Searching crystals that contain platinum for one with a wanted net spin moment per atom

Finding which of the 10 crystals that contain platinum has a net spin moment per atom of 1.414 μB, within 0.050 μB, meant calculating the candidates one after the other, which I did with LDA in PySCF. The geometries come from an earlier relaxation with PBEsol, not from these calculations. The following table gives the density of states near the Fermi level of all the candidates, as found in earlier calculations.

| candidate | structure | DOS within 0.2 eV of the Fermi level (states/eV per atom) |
|---|---|---|
| FeCoPt2 | Pmmm | 0.997 |
| Mn3Pt | Cu3Au type | 1.224 |
| MnCoNiPt | Pmmm | 1.267 |
| Ni3Pt | Cu3Au type | 1.612 |
| Ag2PtIr | P4/mmm | 1.191 |
| Fe3Pt | Cu3Au type | 1.076 |
| MnFePt2 | Pmmm | 0.967 |
| MnCoCuPt | Pmmm | 1.082 |
| Fe2NiPt | Pmmm | 0.641 |
| FeNiPt | P3m1 | 0.844 |

Earlier results for crystals that contain platinum show that those with a higher density of states near the Fermi level mostly have a smaller net spin moment per atom, and I used this to guide the choice.

The search began with MnCoCuPt, at 1.330 μB. Being too low, the result pointed to a crystal with a lower density of states near the Fermi level. That was FeCoPt2, at 0.997 states/eV per atom, with a result of 1.403 μB. This is therefore the crystal the search was meant to find, reached after two runs.